Which of 13 crystals of space group P-6m2 that contain germanium has an elastic constant C11 of 239.92 GPa, within 6.00 GPa? The elastic constant C11 is calculated with PET-OMat-S in UPET, one candidate at a time. For each candidate, the volume per atom from earlier calculations is given in the table.

```
candidate    volume per atom (Å³)
MgCo6Si3Ge3                  12.5
Al2Ni7Ge2                    12.3
MgNi4Ge                      12.1
KGeAsCl2                     30.6
NiPd2IrGe2                   14.5
NiPd2PtGe2                   14.8
CoNiPd2Ge2                   13.5
ZrCo6NiGe5                   13.0
Co2Pt2SiGe                   13.5
LaCdGe                       26.1
Pd3Ge2                       16.9
CdNi2Cu2Ge                   13.4
Ni4HgGe                      13.1
```

The choice is guided by earlier results for crystals of space group P-6m2 that contain germanium, in which a larger volume per atom mostly coincides with a lower elastic constant C11.

A first calculation for KGeAsCl2 gives 25.64 GPa.

The value is too low, so we turn to CoNiPd2Ge2, whose volume per atom is smaller at 13.5 Å³. Its result is 274.18 GPa.

A straight line through the last two results puts the target at a volume per atom of about 15.9 Å³. Of the remaining candidates, Pd3Ge2 comes nearest (16.9 Å³) and gives 157.68 GPa.

A linear estimate from the last two results places the target near a volume per atom of 14.5 Å³. The closest remaining candidate is NiPd2IrGe2, at 14.5 Å³, with 272.91 GPa.

From a straight line through the two latest results, the target corresponds to a volume per atom of roughly 15.2 Å³. Among the remaining crystals, NiPd2PtGe2 (14.8 Å³) is closest. Its result is 240.15 GPa.

The crystal matches the target value 239.92 GPa within the tolerance, which ends the search.